Using the unnamed code with r2SCAN+D3(BJ), we calculate the minimum direct gap of 12 crystals of two elements, one at a time, looking for a value of 1.09 eV within 0.20 eV. The table below lists the volume per atom of every candidate, taken from earlier calculations.

| candidate | volume per atom (Å³) |
|---|---|
| ZnS (P6_3mc) | 19.276 |
| HfS2 (Fd-3m) | 22.625 |
| LaF3 (Pnma) | 14.165 |
| SiF4 (C2/c) | 13.569 |
| GaP (zinc blende) | 19.981 |
| WSe2 (P6_3/mmc) | 20.519 |
| ZnSe (zinc blende) | 22.361 |
| GeC (P3m1) | 11.796 |
| BaSe2 (C2/c) | 33.008 |
| CdP2 (Pna2_1) | 22.975 |
| CdF2 (fluorite) | 12.925 |
| InP (wurtzite) | 25.412 |

Previous work on crystals of two elements shows that a larger volume per atom mostly comes with a smaller minimum direct gap, which gives us a sensible order in which to try the candidates.

1. First, CdP2 is calculated, giving a minimum direct gap of 1.96 eV.
2. The result is above the target, so we move to a crystal with a larger volume per atom. We choose InP (25.412 Å³), which gives 1.18 eV.

The target of 1.09 eV is met within the tolerance, so this is the crystal we wanted.